### FeNi3 (Cu3Au type): adjusting the strain along [110] under uniaxial stress to reach a set volume per atom

Suppose we need FeNi3 (Cu3Au type) with a volume per atom of 11.211 Å³, within 0.009 Å³. Which strain along [110] under uniaxial stress achieves this? Calculations with HSE06 in the unnamed code will tell. Calculations are available only at the following settings: -3, -2, -1 and 0 %.

We begin at 0 % and obtain 11.261 Å³. Recall that stretching a crystal usually gives it more volume. The value so far being too high, the next run takes −2 %, and the result is 11.149 Å³. The linear estimate from the last two runs is about −0.9 %. Taking the nearest setting, −1 %, we find 11.205 Å³. With this result inside the tolerance, the search ends after three runs.